## Determination of the thickness of a film with (111) faces required for a given density of states near the Fermi level of Ti (fcc)

For Ti (fcc), the thickness of a film with (111) faces is sought at which the density of states near the Fermi level equals 2.15 states/eV per atom within a tolerance of 0.02 states/eV per atom. The calculations use PBEsol in Quantum ESPRESSO. Structural relaxation preceded the calculations and was carried out with PBE. At settings other than 4.7, 9.5, 14.2 and 19 Å, no runs could be done.

A first run is made at 9.5 Å. It gives 2.02 states/eV per atom. The result falls short of the target, and one run alone does not show which way the setting should change. A second run at 4.7 Å gives 2.14 states/eV per atom. The value 2.14 states/eV per atom, obtained at 4.7 Å, meets the target after two runs.